## Ta3NbV2N6 (P321): volume per atom against biaxial strain in the (0001) plane

For Ta3NbV2N6 (P321), the volume per atom should be 10.26 Å³, within 0.03 Å³. Which biaxial strain in the (0001) plane gives this? PBEsol calculations in Quantum ESPRESSO are used to find out. Runs are possible only at -1.6, -0.8, 0, +0.8 and +1.6 %.

We begin at 0 % and get 10.52 Å³. The result is too high. Recall that stretching a crystal usually gives it more volume. We therefore try -1.6 % and get 10.27 Å³. This meets the target 10.26 Å³. No further runs are needed.